## Which of the point defects in crystals that contain vanadium has the wanted change in volume per atom

Out of 12 point defects in crystals that contain vanadium, I wanted one whose change in volume per atom came to 2.6 % within 0.2 %. I ran PBE+D3(BJ) calculations in VASP 6.6.1, one candidate after another. The distance to the site's neighbours of each candidate was already known from earlier calculations:

| candidate | crystal structure | defect | mean distance to neighbours (Å) |
|---|---|---|---|
| VInP2I2 | P-6m2 | Te-doped, cell of 24 atoms | 2.9065 |
| VMoSe3S | P3m1 | 16.7% P, −1% biaxial strain in the (0001) plane | 2.2744 |
| VMo3S8 | Imm2 | W-doped, cell of 24 atoms | 2.3881 |
| VReS4 | P-6m2 | 25% Sb | 2.7908 |
| VSbSe4 | P-6m2 | 25% Cl | 2.8771 |
| V2W2TeS7 | P3m1 | 14.3% P | 2.4266 |
| VMo3Te2S6 | P3m1 | Br-doped, cell of 36 atoms | 2.6342 |
| VS2 | CdI2 type | 12.5% Sb | 2.7454 |
| TaVSe4 | P-6m2 | 6.25% Sb, −0.8% biaxial strain in the (0001) plane | 2.7065 |
| VMoSe2S2 | P3m1 | Bi-doped, cell of 24 atoms | 2.6905 |
| VWO4 | P-6m2 | N-doped, cell of 24 atoms | 1.9064 |
| VWSe2S2 | P-6m2 | P-doped, cell of 24 atoms | 2.3282 |

Among point defects in crystals that contain vanadium, earlier results showed distance to the site's neighbours and change in volume per atom mostly rising together: a larger distance to the site's neighbours usually meant a larger change in volume per atom. This guided the choice. My first pick was W-doped VMo3S8, with a result of 0.2 %. The result was below the target, so the next candidate needed a larger distance to the site's neighbours. I chose Br-doped VMo3Te2S6 (2.6342 Å), which gave 0.7 %. That was too low, so I took a crystal with a larger distance to the site's neighbours next: VS2 with 12.5% Sb, with a distance to the site's neighbours of 2.7454 Å. It gave 2.5 %. That matched the target of 2.6 % within the tolerance, which made this crystal the answer.